Matching a target surface energy within a set of films that contain chlorine

Using MACE-MPA-0+D3(BJ) in MACE 0.3.16, we look for a crystal with a surface energy of 0.324 J/m², within 0.020 J/m², among 10 films that contain chlorine. The candidates are calculated one by one. For each candidate, the mean nearest-neighbour distance is known from earlier calculations, as shown in the table.

| candidate | crystal structure | film | mean nearest-neighbour distance (Å) |
|---|---|---|---|
| CaCl2(010) | Pnnm | 9.6 Å | 2.683 |
| CsNiCl3(11-20) | P6_3/mmc | 7.1 Å | 2.580 |
| KCl(001) | rock salt | 15.6 Å | 3.139 |
| Zn2NCl(010) | Pna2_1 | 3.6 Å | 1.976 |
| CsICl2(10-10) | R-3m | 5.4 Å | 2.807 |
| CdBiS2Cl(001) | Pnma | 18.8 Å | 2.602 |
| Cd2PCl(11-20) | P3m1 | 8.6 Å | 2.531 |
| CsTlICl(110) | P4mm | 13.7 Å | 3.182 |
| Na5Br2Cl3(100) | C2/m | 4.5 Å | 2.702 |
| K2BrCl(11-20) | R-3m | 4.5 Å | 3.040 |

Earlier results tell us something useful here: among films that contain chlorine, the surface energy is mostly lower when the mean nearest-neighbour distance is larger. The choice of candidates follows this trend.

1. The first candidate is CsICl2(10-10), and its surface energy comes out as 0.183 J/m².
2. We need a higher result, which points to a smaller mean nearest-neighbour distance. CdBiS2Cl(001), with 2.602 Å, gives 0.588 J/m².
3. The last two results, joined by a straight line, point to a mean nearest-neighbour distance of about 2.736 Å. Among those left, Na5Br2Cl3(100) is closest at 2.702 Å. It gives 0.344 J/m².

This lies within the tolerance of the target, so we have found our crystal.